## Ti3NbSi4 (Pmmm): biaxial strain in the (100) plane required for a specified in-plane stress

The in-plane stress of Ti3NbSi4 (Pmmm) depends on the biaxial strain in the (100) plane, and PBE runs in VASP are used to find where it reaches −1.654 GPa, within 0.300 GPa. Runs are available only at the following settings: -1.5, -0.75, +0.75 and +1.5 %.

The first run, at −1.5 %, gives −3.093 GPa.

The result is too low, and because more stretching needs more tensile stress, the search moves to −0.75 %. This run gives −1.569 GPa.

This value is close enough to the target, and the search stops here.

An interpolation between the runs puts the exact target of −1.654 GPa near −0.792 %.